Finding the biaxial strain in the (001) plane at which the in-plane stress of Si3Sn9O16 (C222) is 2.80 GPa, within 0.50 GPa, took several PBEsol calculations in the unnamed plane-wave code, which I describe below. I should add that I can only run the calculations at -3, -1.5, +1.5 and +3 % and at nothing in between.

To begin with I tried −1.5 %, which gave −2.97 GPa. The value so far was too low, and since more stretching needs more tensile stress, the next setting had to lie on the side that corrects this. I chose +3 %, which gave 4.57 GPa. Drawing a straight line through the last two results puts the target at roughly +1.9 %. The closest setting I could use was +1.5 %, and there the result was 2.52 GPa. Since this lies within the tolerance, the search was complete after three runs.